Among crystals of space group P6_3/mmc that contain carbon, a crystal with a given mean nearest-neighbour distance

One at a time, 11 crystals of space group P6_3/mmc that contain carbon are calculated with PBEsol in the unnamed code until one shows a mean nearest-neighbour distance of 2.3503 Å, within 0.0300 Å.

For every candidate the mean atomic mass is already known, as listed below.

```
candidate  mean atomic mass (u)
Zr2CS                        57
YC6                          23
TiNb2AlC2                    47
GaMo2C                       68
Zr4SiC3                      54
EuC6                         32
Ti4SiC3                      32
Nb2VC                        62
Nb2RuC                       75
Zr2HfC                       93
Hf4SiC3                      97
```

For crystals of space group P6_3/mmc that contain carbon, earlier results indicate that the mean nearest-neighbour distance is mostly larger where the mean atomic mass is higher. The search uses this as a guide. Calculated first, Zr2CS gives 2.3951 Å. That is too high, so a crystal with a lower mean atomic mass comes next: Zr4SiC3, whose mean atomic mass is 54 u. It gives 2.3507 Å. Since this is within the tolerance of the target value, this crystal is the one that was looked for, found after two runs.